In this example we search among 13 crystals that contain platinum. The goal is a Debye temperature of 393.34 K, within 8.00 K. We run SevenNet-l3i5 calculations in SevenNet 0.13.0, one candidate after another.

Before starting, look at the mean atomic mass. The table gives it for all candidates.

| candidate | structure | mean atomic mass (u) |
|---|---|---|
| CoNiPt2 | Pmmm | 126.95 |
| Mn3CoNiPt | P4mm | 79.59 |
| NiPd2Pt2Ge | Pmmm | 122.39 |
| FeNiPt2 | P2/m | 126.17 |
| PtRu5 | R32 | 116.74 |
| MnCoNiPt | Pmm2 | 91.91 |
| TiPt3 | Cu3Au type | 158.28 |
| PdPtTe2 | P-3m1 | 139.18 |
| CoPt2Si6 | P-3m1 | 68.62 |
| Al3NiPt | P3m1 | 66.94 |
| FeNi2Pt | Pmm2 | 92.08 |
| MnAl5Co2NiPt | Pm | 56.15 |
| FeNi2Pt | P-6m2 | 92.08 |

Earlier work on crystals that contain platinum gives us a hint. If the mean atomic mass is higher, the Debye temperature is mostly lower. We follow this hint when choosing. We start with MnCoNiPt. The calculation gives 379.92 K. This falls short of the target. Next we look for a lower mean atomic mass. We take Mn3CoNiPt, whose mean atomic mass is 79.59 u. It yields 327.19 K. With Mn3CoNiPt, we got further from the target. The rule of thumb did not work here. Other things besides the mean atomic mass matter. The search goes on. Being below the target, this points to a crystal with a lower mean atomic mass, and MnAl5Co2NiPt, at 56.15 u, yields 388.87 K. This is the crystal we were looking for. The search stops here.